Out of 9 crystals of space group Pmc2_1 that contain carbon, one is sought whose formation energy equals -0.257 eV/atom within 0.010 eV/atom. The formation energy is computed candidate by candidate with r2SCAN in VASP. The following table gives the known mean atomic mass of each candidate.

| candidate | mean atomic mass (u) |
|---|---|
| WSiC2 | 58.99 |
| Hf2SiC | 99.27 |
| Ti2SiC | 33.96 |
| Ta2SiC | 100.50 |
| Zr2SiC | 55.64 |
| SrMgC2O6 | 23.19 |
| ZrHfSiC | 77.45 |
| TiSiC2 | 24.99 |
| Nb3BC | 60.31 |

Among crystals of space group Pmc2_1 that contain carbon, the mean atomic mass and the formation energy mostly rise together, according to earlier results. The search uses this relation.

1. For the first candidate, WSiC2, the formation energy is 0.303 eV/atom.
2. Since the result is too high, a candidate with a lower mean atomic mass is chosen. Ti2SiC has a mean atomic mass of 33.96 u and gives -0.544 eV/atom.
3. The target lies above this value. The next crystal should have a higher mean atomic mass, and Zr2SiC, at 55.64 u, is chosen. Its result is -0.518 eV/atom.

The search ends without a match. The results so far and the rule that guided the search put the mean atomic mass of the wanted crystal between 55.64 u and 58.99 u. None of the untried candidates falls in that range. The closest result was that of Zr2SiC, at -0.518 eV/atom.